The aim is to find which of 11 films that contain aluminium has an ionisation energy of 4.640 eV, within 0.040 eV. The ionisation energy is calculated for one candidate at a time, with PBE in VASP 6.6.1.

For each candidate, the mean nearest-neighbour distance is available from earlier calculations. The table that follows gives these values.

```
candidate,crystal structure,film,mean nearest-neighbour distance (Å)
Sc2AlInN4(010),C2/m,4.8 Å,2.0325
Al4GaAsP4(010),Cm,5.9 Å,2.3671
AlIn2Sb2As(11-20),P3m1,4.5 Å,2.6424
Al2InSb2As(11-20),P3m1,6.6 Å,2.6304
AlGaIn2Sb4(11-20),R3m,9.1 Å,2.7477
HfAl2CdO6(11-20),P-3m1,5.1 Å,1.8647
Al2GaAs3(100),I-4m2,8.0 Å,2.4616
Al2AsP(11-20),P3m1,7.9 Å,2.3708
Al3GaSb3As(11-20),R3m,4.3 Å,2.5628
AlGaPN(11-20),P3m1,5.3 Å,1.9848
GaAlSb2(11-20),R3m,6.6 Å,2.6881
```

Within films that contain aluminium, earlier results show a trend. Those whose mean nearest-neighbour distance is larger mostly have an ionisation energy that is lower. This trend guides which candidate is taken next. The first candidate, AlIn2Sb2As(11-20), gives 5.009 eV. Since the result lies above the target, a crystal with a larger mean nearest-neighbour distance is taken next: AlGaIn2Sb4(11-20), at 2.7477 Å, which gives 4.645 eV. With this result, the target of 4.640 eV is met within the tolerance. The crystal sought has thus been found.